### Matching a desired volume per atom among crystals that contain beryllium

Among 10 crystals that contain beryllium, the search looks for one whose volume per atom comes to 6.8 Å³, give or take 0.3 Å³, calculating candidates one by one with r2SCAN in VASP.

The mean atomic mass of all candidates is already available and is shown below.

```
candidate       structure  mean atomic mass (u)
Be4TeSe3            P-43m                    50
BeCdSnPbAs4           I-4                    93
BeAg2SiS4             I-4                    48
Zn2BeHg3S6             Cm                    78
Ti3Be2Ga            P-3m1                    39
Be2C         antifluorite                    10
ZnBeSe2             P-4m2                    58
BeAg2GeS4           I-42m                    53
BeCu2SnSe4           Ama2                    71
Be2SeS              I-42d                    32
```

The choice is guided by a trend seen in earlier results for crystals that contain beryllium: those with a higher mean atomic mass mostly have a larger volume per atom as well.

The first candidate is Zn2BeHg3S6, and its volume per atom comes out at 21.7 Å³. Being too high, the result points towards a lower mean atomic mass, so Be2C is tried next. Its mean atomic mass is 10 u, and it yields 6.8 Å³. With that, the target of 6.8 Å³ is met within the tolerance, and the search has found its crystal after two runs.